We search 14 films that contain silicon for a density of states near the Fermi level of 0.58 states/eV per atom, within 0.02 states/eV per atom, calculating one candidate at a time with r2SCAN in the unnamed plane-wave code. Here is the mean nearest-neighbour distance for each candidate, taken from earlier calculations.

| candidate | crystal structure | film | mean nearest-neighbour distance (Å) |
|---|---|---|---|
| TiSiGe(010) | Fdd2 | 10.8 Å | 2.5639 |
| Th3ZrSi2Ge2(010) | – | 12 Å, Zr at the surface | 2.8008 |
| Si3C(11-20) | R3m | 16.5 Å | 2.0018 |
| ZrTi2TaSi4(100) | – | 10 Å, Ta at the surface | 2.5485 |
| ScNbSi2(010) | Pmc2_1 | 5.2 Å | 2.5216 |
| Ni5Pd5Pt2Si5Ge3(100) | – | 8 Å, Pt at the surface | 2.3180 |
| NiRu2Si6(100) | Immm | 5.8 Å | 2.3393 |
| Ta10Ni2Si3(101) | – | 10 Å, Ni at the surface | 2.5459 |
| NiPtSi2(110) | Pmc2_1 | 8.8 Å | 2.2965 |
| Th3LuSi2Ge2(010) | – | 12 Å, Lu at the surface | 2.8463 |
| BaSi(100) | Cmcm | 9.9 Å | 2.8856 |
| IrRuSiGe(110) | P4mm | 10.3 Å | 2.4877 |
| ZrTaIr2Si2(100) | Pmn2_1 | 3.9 Å | 2.4810 |
| Sc2Pt3Si2(010) | Pbam | 4.3 Å | 2.5155 |

For films that contain silicon, earlier results tell us something useful: when the mean nearest-neighbour distance is larger, the density of states near the Fermi level is mostly higher too. So we let the mean nearest-neighbour distance steer the search.

1. First up is BaSi(100). It comes out at 0.63 states/eV per atom.
2. That is too high, so we pick a crystal with a smaller mean nearest-neighbour distance: Th3LuSi2Ge2(010), at 2.8463 Å, which gives 0.71 states/eV per atom.
3. For Th3LuSi2Ge2(010), the value drifts away from the target, which tells us mean nearest-neighbour distance is not the only thing that counts. We carry on with the search. Since we're above the target, we try Th3ZrSi2Ge2(010), with its smaller mean nearest-neighbour distance of 2.8008 Å. It gives 0.92 states/eV per atom.
4. The rule of thumb fails for Th3ZrSi2Ge2(010), whose result moves away from the target. We note that mean nearest-neighbour distance isn't all that counts and keep going. Since we're above the target, we try ZrTaIr2Si2(100), with its smaller mean nearest-neighbour distance of 2.4810 Å. It gives 0.59 states/eV per atom.

So ZrTaIr2Si2(100) is our answer, with 0.59 states/eV per atom. It takes four runs to get there.